# Search among films that contain tellurium for a wanted minimum direct gap

The task was to find which of 13 films that contain tellurium had a minimum direct gap of 0.37 eV, within 0.06 eV. The minimum direct gap was calculated with PBEsol in the unnamed plane-wave code for one candidate at a time. The mean nearest-neighbour distance of each candidate was already known from earlier calculations and is listed below.

```
candidate,crystal structure,film,mean nearest-neighbour distance (Å)
Ag2SnTe2Se(010),Cmc2_1,13.4 Å,2.6391
Pb2TeSe(001),C2/m,7.3 Å,2.9378
GaInTe5(100),I-4,11.9 Å,2.6922
Ga2In2Te5S(010),Cm,8.3 Å,2.5516
Mg2TeS(11-20),P3m1,8.6 Å,2.5196
Hg2Pb3Te5(11-20),–,"11 Å, Hg at the surface",2.9945
ZnTe(11-20),P6_422,9.2 Å,2.5980
ZnCd3HgTe5(010),Cm,6.8 Å,2.7034
Mg5Zn10Te9S6(100),–,"11 Å, S at the surface",2.4707
Zn5Te2Se2S(11-20),R3m,8.1 Å,2.4175
Sn3Te2S(10-10),P-3m1,7.5 Å,2.7999
GaInTe2(11-20),R-3m,4.2 Å,2.7889
Pb5Te2Se2S(11-20),R3m,8.8 Å,2.8572
```

For films that contain tellurium, earlier results had shown that the mean nearest-neighbour distance and the minimum direct gap mostly moved in opposite directions, with a larger mean nearest-neighbour distance giving a smaller minimum direct gap. We relied on this when choosing.

The first candidate was ZnTe(11-20), whose minimum direct gap came out at 0.59 eV.

The result was above the target, and we moved to a larger mean nearest-neighbour distance with Ag2SnTe2Se(010) (2.6391 Å), which gave 0.32 eV.

This was the crystal we had been looking for, and the search ended there.